# Selecting from crystals that contain nickel by maximum lasting d-shell moment

We search 15 crystals that contain nickel for a maximum lasting d-shell moment of 0.78 μB, within 0.09 μB, with one PBEsol+DMFT calculation in w2dynamics per candidate. Prior to these calculations, the structures were relaxed with PBEsol. The calculations assume a paramagnet at 600 K.

Previously calculated maximum instantaneous d-shell moments of the candidates are given in the table below.

```
candidate            max. instantaneous moment of a d shell (μB)
NiAg (P4/mmm)                                                1.0
AlNiCuIr (Pmmm)                                              1.0
CaCoNiSi2 (I-4m2)                                            1.4
MnFeCo2Ni (Fmm2)                                             2.6
Ba2NiPtO6 (P3m1)                                             1.2
CrNiGe (P6_3/mmc)                                            2.9
Al4Co3Ni2Ru3 (P2/m)                                          1.5
Co7Ni (Fm-3m)                                                1.6
MnAlNiAu (Pmmm)                                              3.5
Co2NiRh (Pmm2)                                               1.7
Ni5Cu3 (R-3m)                                                1.0
Co2NiPt (Amm2)                                               1.7
Co2Ni (I4/mmm)                                               1.6
NiSe (rock salt)                                             1.0
Fe3Co4Ni (P-6m2)                                             2.2
```

Among crystals that contain nickel, a larger maximum instantaneous d-shell moment has mostly gone with a larger maximum lasting d-shell moment in earlier results. The choice is guided by this. We start with Fe3Co4Ni, whose maximum lasting d-shell moment comes out as 1.43 μB. Too high. The next candidate has a smaller maximum instantaneous d-shell moment: Co2NiRh, at 1.7 μB, gives 0.91 μB. Being too high, the result calls for a smaller maximum instantaneous d-shell moment. Co7Ni, with 1.6 μB, gives 0.73 μB. This result is within tolerance of the target, so this is the crystal sought.